Screening of crystals that contain phosphorus for a target formation energy

Question: which of 13 crystals that contain phosphorus has a formation energy of -0.6900 eV/atom, within 0.0300 eV/atom? The formation energy is calculated with PBE in VASP, one candidate at a time.

For each candidate, the volume per atom from earlier calculations is as follows.

| candidate | volume per atom (Å³) |
|---|---|
| Cr3PO7 (R3m) | 11.7 |
| AlGa5PN5 (Cm) | 12.9 |
| Al2BP2N (P3m1) | 14.4 |
| Al6Sb3AsP2 (Cm) | 25.6 |
| AlSbPN (R3m) | 18.8 |
| AlIn3SbAsP2 (Pmm2) | 27.8 |
| AlIn4As3P2 (R3m) | 27.1 |
| Au4GePbP4 (Amm2) | 20.9 |
| LiPSe2 (Cm) | 20.8 |
| Au2SiP2 (Cmcm) | 19.9 |
| Mn2PF (R-3m) | 14.9 |
| VMoP2 (Imm2) | 13.9 |
| AuPTeI (Pmc2_1) | 29.7 |

Trend for crystals that contain phosphorus from earlier results: larger volume per atom, mostly higher formation energy. The search follows this trend.

Run 1: Au4GePbP4, formation energy -0.0939 eV/atom. This is too high, so a crystal with a smaller volume per atom is next: AlGa5PN5, with a volume per atom of 12.9 Å³. It gives -0.4414 eV/atom. Above target, so the next choice is Cr3PO7, with a smaller volume per atom of 11.7 Å³. It yields -1.9178 eV/atom. Search ended without a match. From the results obtained and the search rule, the wanted crystal should have a volume per atom between 11.7 Å³ and 12.9 Å³. No untried candidate falls in this interval. Closest result: AlGa5PN5, with -0.4414 eV/atom.